The question here is which of 10 films that contain copper has a work function of 4.63 eV, within 0.08 eV. The work function is calculated with PBE in Quantum ESPRESSO 7.5, one candidate at a time. The table below lists the mean nearest-neighbour distance of each candidate, taken from earlier calculations.

| candidate | crystal structure | film | mean nearest-neighbour distance (Å) |
|---|---|---|---|
| Ca3Cu2Cl2O4(101) | I4/mmm | 3.8 Å | 2.194 |
| YCu(110) | CsCl type | 12.3 Å | 2.911 |
| BaCuRuAs2(100) | I-4m2 | 6.2 Å | 2.558 |
| TiAl2Cu(100) | Imm2 | 8.2 Å | 2.570 |
| Cd2CuAuPb2(110) | F222 | 7.1 Å | 2.771 |
| LaCu2Ge2(100) | I4/mmm | 6.4 Å | 2.589 |
| Al2NiCu(110) | P4/mmm | 6.2 Å | 2.496 |
| CoCu(10-10) | NiAs type | 8.6 Å | 2.448 |
| MgCu2O3(010) | Pmmn | 9.5 Å | 1.963 |
| CuAsS(010) | Pnma | 3.8 Å | 2.230 |

In earlier results for films that contain copper, the mean nearest-neighbour distance and the work function mostly move in opposite directions, those with a larger mean nearest-neighbour distance having a smaller work function. We follow this trend in choosing.

For Ca3Cu2Cl2O4(101), the first candidate, the result is 5.20 eV.

This is too high, so we turn to a crystal with a larger mean nearest-neighbour distance: Al2NiCu(110), with 2.496 Å. It gives 4.64 eV.

This crystal is the one we were looking for, found after two runs.